For AlNi (CsCl type), the question is which pressure brings the density to 6.03 g/cm³, within 0.01 g/cm³. Runs with MACE-MPA-0 in MACE settle it. For this question the available settings are 0, 1.5, 3 and 4.5 GPa, and the answer must be drawn from among them.

The search starts at 0 GPa, where the calculation gives 5.93 g/cm³.

It helps here to recall that pressure raises the density. The value obtained so far is too low, so the next run uses 1.5 GPa, on the side this indicates, and yields 5.98 g/cm³.

Drawing a straight line through the last two results, we expect the target at about 3.0 GPa. The closest setting we can use is 3 GPa. It gives 6.03 g/cm³.

The result meets the target of 6.03 g/cm³ within the tolerance, which ends the search after three runs.